Searching crystals of space group P31m for a given effective electron mass

So we have 10 crystals of space group P31m to pick from. Target effective electron mass: 0.59 mₑ, tolerance 0.01 mₑ. Calculations are PBEsol in VASP, one crystal at a time. Each candidate has a known band gap from earlier calculations. They are listed below.

| candidate | band gap (eV) |
|---|---|
| Mg2Zn9SnO12 | 0.384 |
| Cs3As5O9 | 3.050 |
| ZnBe3Cd2Te3Se3 | 1.291 |
| Al5InP6 | 1.747 |
| Mg3Hg3Se5S | 0.346 |
| GeSn5C6 | 1.223 |
| Zn6Te3Se2S | 0.397 |
| Zn6P3I2Br | 0.424 |
| Sc3AlIn2N6 | 1.621 |
| Y2Sc3Al3InN9 | 0.961 |

For crystals of space group P31m, a larger band gap mostly goes with a larger effective electron mass. That is what earlier results show. So it guides our choice.

1. Let's begin with Zn6Te3Se2S. We get 0.10 mₑ.
2. That's below the target. We go for a larger band gap: Cs3As5O9, with 3.050 eV. Result: 0.59 mₑ.

That matches 0.59 mₑ. This is the one. It took two runs.